The question was at which biaxial strain in the (0001) plane the mean nearest-neighbour distance of GaB4P2N3 (R3m) would reach 1.669 Å, within 0.001 Å, and we answered it with PET-OMAD-S calculations in UPET. Only the settings 0, +1, +2 and +3 % are admissible for the calculations.

At +3 %, the starting point, the calculation gave 1.677 Å.

At this point the value was too high. We knew that stretching a crystal usually moves its atoms apart, so we moved to +1 %, which gave 1.668 Å.

That landed within the tolerance, which ended the search.

For exactly 1.669 Å, interpolating between the runs gave a setting of about +1.22 %.